# Finding the right biaxial strain in its plane for a chosen ionisation energy in ZrTiSn2S8 (single layer)

At which biaxial strain in its plane does the ionisation energy of ZrTiSn2S8 (single layer) reach 6.574 eV, within 0.008 eV? Calculations with PBEsol in GPAW 26.7.0 can answer this. Runs were possible at a fixed set of settings only. These were 0, +0.75, +1.5 and +3 %.

At +1.5 %, the calculation gives 6.673 eV.

The result is above the target. We need a second point to learn the direction. At +0.75 %, we get 6.628 eV.

A linear estimate from the last two results points to about -0.15 %. We run the closest setting, 0 %, and get 6.575 eV.

This is close enough to the target of 6.574 eV. The search stops after three runs.